Task: find the biaxial strain in the (010) plane at which the density of CoMo2S4 (C2/m) reaches 5.938 g/cm³ within 0.009 g/cm³, using MACE-MPA-0 calculations in MACE. The search is restricted to the settings -2.25, -1.5, -0.75 and 0 %.

First, at 0 %, the result is 5.878 g/cm³.

Value too low. Since stretching a crystal usually lowers its density, next: -1.5 %, giving 5.995 g/cm³.

Drawing a straight line through the last two results gives roughly -0.77 %. The closest setting, -0.75 %, yields 5.937 g/cm³.

The target of 5.938 g/cm³ is met within the tolerance, and the search stops here.

Each run described so far appears below, first to last.

\begin{tabular}{lr}
\hline
strain (\%) & density (g/cm³) \\
\hline
0 & 5.878 \\
-1.5 & 5.995 \\
-0.75 & 5.937 \\
\hline
\end{tabular}